Finding a crystal with a given elastic constant C12 among crystals of space group P6_3/mmc that contain carbon

The question is which of 16 crystals of space group P6_3/mmc that contain carbon has an elastic constant C12 of 79 GPa. A tolerance of 5 GPa is allowed. Each candidate is calculated one at a time with PBEsol in the unnamed code.

The mean nearest-neighbour distance of every candidate is known from earlier calculations. It is shown below.

| candidate | mean nearest-neighbour distance (Å) |
|---|---|
| Ta4SiC3 | 2.2503 |
| Zr2GaC | 2.4511 |
| Nb2RuC | 2.3096 |
| Zr2TlC | 2.5048 |
| Zr2HfC | 2.5168 |
| Zr2InC | 2.5004 |
| TiAlMo2C2 | 2.2178 |
| Al3SiC2 | 2.1637 |
| Nb2GaC | 2.3290 |
| C | 1.5344 |
| Zr2RuC | 2.4093 |
| Zr2AlC | 2.4672 |
| Al2GeC | 2.2422 |
| Ti2RuC | 2.2368 |
| Zr2SnC | 2.4901 |
| Nb3AlC2 | 2.2899 |

Earlier results for crystals of space group P6_3/mmc that contain carbon show a pattern. Those with a larger mean nearest-neighbour distance mostly have a lower elastic constant C12. This guides the choice.

Nb2GaC is calculated first. Its elastic constant C12 is 98 GPa. The result lies above the target. So we move to a larger mean nearest-neighbour distance. Zr2GaC, with 2.4511 Å, gives 77 GPa. That is the crystal we wanted. The search took two runs.